The aim here is to find the strain along [010] under uniaxial stress at which Mn2Fe3 (Fmmm) has a uniaxial stress of −5.022 GPa to within 0.500 GPa. We address this with PET-OMat-S in UPET 0.3.1. Runs are available at -2.4, -1.2, +1.2 and +2.4 % and at no other settings.

Beginning at +1.2 %, we find 2.503 GPa.

The value so far is too high. Since more stretching needs more tensile stress, the next run moved to −1.2 %, which gave −2.409 GPa.

From a straight line through the last pair of results, the target should be reached near −2.5 %. The nearest setting available to us is −2.4 %, and it yields −4.685 GPa.

This is close enough to −5.022 GPa to satisfy the tolerance, and the search stops at this point.